We search for the biaxial strain in the (001) plane that sets the strain normal to the plane of NaInO (P4/mmm) to 0.468 % within 0.050 %. Each run uses PBEsol in GPAW. Calculations are available only at -2.4, -1.2, +1.2 and +2.4 %.

We begin with +2.4 %, which gives −0.467 %.

The current result is too low. It is known that a crystal that is stretched in a plane usually gets thinner across it. This points to −1.2 %, which yields 0.233 %.

We draw a straight line through the last two results. It reaches the target at about −2.4 %. At −2.4 %, the nearest option, we obtain 0.481 %.

With this result inside the tolerance, the search stops.